## GaN (zinc blende): adjusting share of Ga replaced by Al to reach a required density

Problem: determine the share of Ga replaced by Al that gives GaN (zinc blende) a density of 3.23 g/cm³ ± 0.10 g/cm³. Method: PET-OMat-S, as run in UPET 0.3.1. The admissible settings are 0, 25, 50, 75 and 100 %, and no values between them are computed.

Starting at 50 %, the calculation gives 4.63 g/cm³. With the value above the target and no trend yet known, the next run is at 0 %. It yields 5.91 g/cm³. That step increased the distance to the target. A run on the opposite side, at 75 %, gives 3.93 g/cm³. The value moved toward the target without reaching it, so we continue to 100 %. The result is 3.19 g/cm³. Since this value is within the tolerance, no further run is needed. In total, the search took four runs.